At which share of Br replaced by Cl does the band gap of LaBr3 (P6_3/m) come to 6.31 eV, within 0.06 eV? I answered this with calculations using HSE06@PBE in GPAW. The structures used here are those obtained from an earlier relaxation with PBEsol. Only 0, 16.7, 66.7, 83.3 and 100 % can be used as settings.

Starting at 66.7 %, I obtain 6.12 eV. The first result lies below the target. To find out which way to go, I made a second run at 16.7 % and obtained 5.57 eV. Drawing a straight line through the two most recent results puts the target at roughly 84 %. The nearest setting I can use is 83.3 %. It gives 6.32 eV. This is within the tolerance of the target, so I stopped the search here.